Out of 10 crystals that contain bismuth, which one comes to an elastic constant C44 of 12.40 GPa, within 1.00 GPa? We check the candidates one after another with PBEsol in GPAW 26.7.0.

Earlier calculations already give the volume per atom of each candidate, as listed below.

| candidate | volume per atom (Å³) |
|---|---|
| Sr3BiP (Pm-3m) | 37.1 |
| Sr3BiAs (Pm-3m) | 39.0 |
| CsBi (P4/mmm) | 38.0 |
| CaMg2Bi2 (P-3m1) | 29.5 |
| AgPd2Bi (Heusler) | 17.7 |
| InTlBi2 (P4/mmm) | 29.1 |
| Li3Bi (Fm-3m) | 18.6 |
| Ca4Bi2O (I4/mmm) | 25.9 |
| Sr3BiN (Pm-3m) | 27.8 |
| Mg3Bi (Cu3Au type) | 23.7 |

Earlier results for crystals that contain bismuth offer a useful guide: those with a larger volume per atom mostly have a lower elastic constant C44.

First up is Sr3BiP, and its elastic constant C44 is 15.55 GPa.

The value lies above the target. A crystal with a larger volume per atom should help, so Sr3BiAs (39.0 Å³) is next, giving 12.95 GPa.

Sr3BiAs meets the target with 12.95 GPa, after two runs.